Target for Si (diamond): a mean nearest-neighbour distance of 2.348 Å, within 0.001 Å. I vary the strain along [111] under uniaxial stress and calculate each setting with r2SCAN in GPAW 26.7.0. The settings available to me are -0.8, 0, +0.8 and +1.6 %, and no others.

At 0 % the first run gives 2.360 Å. Stretching a crystal usually moves its atoms apart. With the current value too high, that points me to -0.8 %, and the run there gives 2.348 Å. That is within the tolerance, so I stop here after two runs.